# Locating the biaxial strain in the (100) plane at which TiTa4WC6 (C2/m) reaches a target density

The target is a density of 12.713 g/cm³ for TiTa4WC6 (C2/m), with a tolerance of 0.040 g/cm³. We vary the biaxial strain in the (100) plane and calculate each setting with r2SCAN in VASP 6.6.1. The choice is limited to -2.4, -1.2, 0, +1.2 and +2.4 %. Runs at other settings are not possible.

The search begins at 0 %, with a result of 13.091 g/cm³.

The result so far is too high, and stretching a crystal usually lowers its density. On that basis the search continues with +1.2 %, which returns 12.890 g/cm³.

Drawing a straight line through the last two results, we expect the target at about +2.3 %. The nearest setting we can use is +2.4 %, and it gives 12.689 g/cm³.

This meets the target of 12.713 g/cm³ within the tolerance, so no further runs are needed.

The table below lists all of the runs described above, in the order in which they were made.

\begin{tabular}{lr}
\hline
strain (\%) & density (g/cm³) \\
\hline
0 & 13.091 \\
1.2 & 12.890 \\
2.4 & 12.689 \\
\hline
\end{tabular}